To find a crystal with a median optical transition energy of 4.3 eV (tolerance 0.1 eV) among 8 crystals that contain selenium, we calculated candidates individually with r2SCAN in VASP 6.6.1.

For each candidate, the table below lists the minimum direct gap from earlier calculations.

| candidate | structure | minimum direct gap (eV) |
|---|---|---|
| GaCuSe2 | I-42d | 0.6 |
| CdCu2GeSe4 | I-42m | 0.2 |
| CuSeCN | P6_3mc | 2.2 |
| AlCuSe2 | P6_3/mmc | 1.5 |
| CdCu2SiSe4 | I-42m | 0.7 |
| AlGaCu2Se4 | I-4 | 1.0 |
| CaWSe4 | I4_1/a | 0.7 |
| MgCuAgSiSe4 | I-4 | 1.1 |

In earlier results for crystals that contain selenium, those with a larger minimum direct gap were mostly found to have a higher median optical transition energy, and the candidates were selected accordingly.

The first candidate, AlCuSe2, gives a median optical transition energy of 5.6 eV.

Being too high, the value calls for a smaller minimum direct gap. For CdCu2SiSe4, with 0.7 eV, the result is 4.6 eV.

Following the linear estimate of about 0.5 eV for the minimum direct gap, the next candidate was GaCuSe2 (0.6 eV), which yields 4.3 eV.

The search among crystals stopped here, with the sought crystal identified after three runs.